## Selecting from tin-doped crystals by substitution energy

Among 12 tin-doped crystals, the aim is a substitution energy of 1.8 eV within 0.2 eV. Candidates are calculated one after another with PET-OMAD-S in UPET. For each candidate, earlier calculations provide the distance to the site's neighbours:

\begin{tabular}{lrrr}
\hline
candidate & crystal structure & defect & mean distance to neighbours (Å) \\
\hline
NbAlRu2 & Heusler & Sn-doped, cell of 32 atoms & 2.703 \\
MgZn2S3 & P3m1 & Sn-doped, +1\% biaxial strain in the (0001) plane, cell of 24 atoms & 2.712 \\
BaZrO3 & cubic perovskite & Sn-doped, cell of 40 atoms & 2.082 \\
Al5GaSb6 & Pm & Sn-doped, cell of 24 atoms & 2.812 \\
MgZrSb2 & R-3m & Sn-doped, cell of 28 atoms & 2.943 \\
Ti4CN & Cmmm & Sn-doped, cell of 24 atoms & 2.347 \\
TiTaSi4 & Amm2 & Sn-doped, cell of 30 atoms & 2.798 \\
Zr5Ga3O & P6\_3/mcm & Sn-doped, cell of 36 atoms & 2.775 \\
Al3Rh2Ir & Cmmm & Sn-doped, cell of 24 atoms & 2.641 \\
NbP & Imm2 & Sn-doped, −3\% biaxial strain in the (100) plane, cell of 36 atoms & 2.644 \\
PdSb & NiAs type & Sn-doped, cell of 32 atoms & 2.744 \\
ZrHfCN & R3m & Sn-doped, cell of 28 atoms & 2.311 \\
\hline
\end{tabular}

Since earlier results for tin-doped crystals show a lower substitution energy mostly where the distance to the site's neighbours is larger, the candidates are chosen with this in mind.

1. A first calculation, for Sn-doped PdSb, yields a substitution energy of -0.2 eV.
2. The next candidate, Sn-doped Ti4CN, has a smaller distance to the site's neighbours (2.347 Å), as the last result was too low. It gives 3.0 eV.
3. Too high. Moving to a larger distance to the site's neighbours, the next choice is Sn-doped Al3Rh2Ir (2.641 Å), which yields 2.1 eV.
4. From a linear estimate through the last two results, the target lies near a distance to the site's neighbours of 2.739 Å. The closest remaining candidate is Sn-doped MgZn2S3, at 2.712 Å, which gives 2.0 eV.

That is close enough to 1.8 eV, so the search stops after four runs.